Question: which of 13 single layers has an ionisation energy of 5.618 eV, within 0.090 eV? The ionisation energy is calculated for one candidate at a time, with LDA in Quantum ESPRESSO 7.5. Structures used here were first relaxed at the r2SCAN level. Known band gap values for the candidates, from earlier calculations:

```
candidate      band gap (eV)
NbS2Br2                  1.6
GaTe                     0.9
ZrTe2I2                  1.0
Pt2SnTe6                 0.3
BiSbBr2O2                1.7
NbS2I2                   1.4
YTe2I2                   1.1
NbS2Cl2                  1.6
Al4GaInTe3Se3            1.8
Zn3CdBr8                 3.2
BiBrO                    2.3
B2SbN                    0.2
HfTe2I2                  1.1
```

For single layers, earlier results link a larger band gap with a higher ionisation energy in most cases. Candidates are picked with this in mind.

The first calculation, for B2SbN, gives 4.726 eV. The result is below target. Next comes ZrTe2I2, whose band gap is larger at 1.0 eV, and it gives 5.569 eV. It meets the target of 5.618 eV. This is the crystal sought.